Target: electron affinity of 2.3 eV, tolerance 0.1 eV, among 11 films with (001) faces. Electron affinity is computed per candidate, using PBEsol in GPAW 26.7.0.

Earlier calculations supply band gap for all candidates, listed below.

| candidate | crystal structure | film | band gap (eV) |
|---|---|---|---|
| NaCl(001) | – | 14 Å, Na at the surface | 5.020 |
| PbGeO3(001) | C2/m | 6.7 Å | 1.875 |
| NaZnF3(001) | Pnma | 8.1 Å | 3.678 |
| SnTe2(001) | Pa-3 | 14.9 Å | 0.201 |
| PbS(001) | rock salt | 8.8 Å | 0.832 |
| HfTiO4(001) | P2_1 | 10.2 Å | 2.493 |
| RbSO2F(001) | P2_1/m | 20.4 Å | 4.007 |
| Na4ZnCdS4(001) | I222 | 21.8 Å | 2.097 |
| BiVO4(001) | I4_1/a | 5.8 Å | 2.599 |
| ZrTiO4(001) | P2/c | 5.1 Å | 2.660 |
| ZnSnO3(001) | C2/m | 15.1 Å | 1.741 |

Among films with (001) faces, earlier results link a larger band gap to a smaller electron affinity in most cases. The search uses this to pick the next candidate.

NaCl(001) is run first and gives 1.7 eV. This lies below the target. A crystal with a smaller band gap is tried next: RbSO2F(001), at 4.007 eV. The result is 2.3 eV. Match found after two runs: this is the crystal that was sought.